The question is at which biaxial strain in the (100) plane the density of NbPd3 (I4/mmm) reaches 10.99 g/cm³, within 0.01 g/cm³. Calculations with PET-OMat-S in UPET answer it. Calculations can be performed at -1.6, -0.8, 0, +0.8 and +1.6 % and at no other setting.

A first run at 0 % gives 10.92 g/cm³. The current value is too low. It is known that stretching a crystal usually lowers its density. The next setting is chosen on that basis. The run uses -1.6 %. It gives 11.06 g/cm³.

The last two results define a straight line. It meets the target near -0.80 %. The next run is at -0.8 %, the nearest available setting, and gives 10.99 g/cm³. The condition is fulfilled. No further runs are needed.